Runs with SevenNet-0 in SevenNet are used to find the share of N replaced by P at which Y3InN4 (Pm-3m) reaches a volume per atom of 19.04 Å³. A deviation of up to 0.40 Å³ is accepted. Calculations are available only at 0, 25, 50, 75 and 100 %.

Run 1 is at 75 % and gives 21.26 Å³. The target is lower than this. To learn which way to go, a second run is made at 50 %. It yields 19.22 Å³. The result matches the target of 19.04 Å³ within the tolerance. No further run is needed.